Calculations with PBE in CP2K 2026.2, one candidate at a time, are used to find which of 9 point defects in crystals that contain fluorine has a gap between filled and empty levels of 4.05 eV, within 0.20 eV. The table below lists the distance to the site's neighbours for each candidate, taken from earlier calculations.

```
candidate,crystal structure,defect,mean distance to neighbours (Å)
CdF2,fluorite,"Sb-doped, cell of 24 atoms",2.35
LuSc2F9,Cmmm,"Bi-doped, cell of 24 atoms",2.27
PbF2,fluorite,"Si-doped, cell of 24 atoms",2.72
MgZnF4,Cmmm,"Al-doped, −2% biaxial strain in the (001) plane, cell of 24 atoms",1.86
K2TiF6,P-3m1,"Tl-doped, cell of 27 atoms",3.03
CaF2,I4/mmm,"Sc-doped, +1% biaxial strain in the (001) plane, cell of 24 atoms",2.35
BaSrF4,R-3m,"Ca-doped, cell of 24 atoms",2.51
NaYF4,R-3m,"Ti-doped, cell of 24 atoms",2.18
YF3,ReO3 type,"Mn-doped, cell of 32 atoms",2.02
```

Earlier calculations on point defects in crystals that contain fluorine show that the gap between filled and empty levels mostly increases with the distance to the site's neighbours. This rule, which we apply only to point defects in crystals that contain fluorine, guides the choice.

Our first choice is Sc-doped CaF2, which gives 0.05 eV. The result is below the target. The next candidate should have a larger distance to the site's neighbours, so we take Si-doped PbF2 (2.72 Å) and obtain 2.63 eV. Drawing a straight line through the last two points, we expect the target near a distance to the site's neighbours of 2.92 Å. The closest remaining candidate is Tl-doped K2TiF6, at 3.03 Å, which yields 4.08 eV. This crystal meets the requirement, and we stop here after three runs.